The question is which of 11 crystals of space group R-3m that contain sulfur has a band gap of 1.8 eV, within 0.1 eV. I answer it by calculating the candidates one after another with PBE in CP2K 2026.2. I start from earlier calculations, which give the formation energy for every candidate:

```
candidate  formation energy (eV/atom)
Li2Pd3SN8                       0.830
Hg2TeS                          0.018
Ge5Se4S                        -0.247
KAsS2                          -0.571
Rb2Al2SO3                      -2.202
KYS2                           -1.961
Mg6ZnS7                        -1.289
KInS2                          -0.940
SnPb4S5                        -0.527
K2Al2SO3                       -2.190
Ta2CS                          -0.750
```

For crystals of space group R-3m that contain sulfur, the band gap is mostly smaller where the formation energy is higher, according to earlier results. This guided my choice. I started with KYS2. Its band gap comes out as 2.4 eV. Above target, so the next candidate is KInS2, with a higher formation energy of -0.940 eV/atom. It gives 1.8 eV. With this result, I have found the crystal I was looking for, after two runs.